### Search for the strain along [0001] under uniaxial stress that yields a specified mean nearest-neighbour distance in Si4SnC5 (R3m)

For Si4SnC5 (R3m), the strain along [0001] under uniaxial stress is sought at which a mean nearest-neighbour distance of 1.8938 Å is obtained, with a tolerance of 0.0020 Å. All runs were carried out with PBE in VASP. The settings accessible to the calculations are restricted to -1.6, -0.8, 0, +0.8 and +1.6 %.

The initial run is performed at 0 % and gives 1.9111 Å.

It is known that stretching a crystal usually moves its atoms apart. With the value so far too high, -1.6 % was therefore calculated next, giving 1.8948 Å. The result therefore agrees with the target of 1.8938 Å within the tolerance, so no further runs were made. In total, two runs were required.